For Al2Co (Cmmm), at which pressure does the lattice parameter a come to 4.09 Å within 0.01 Å? This is settled by PBE calculations in SIESTA. The set-up allows 0, 5, 10 and 15 GPa only, so any answer has to come from one of these.

At 0 GPa the calculation returns 4.18 Å. 10 GPa was chosen next because pressure usually shortens the lattice parameters and the last value was too high. It comes out at 4.09 Å. That is within the tolerance of the target, so the search stops here after two runs.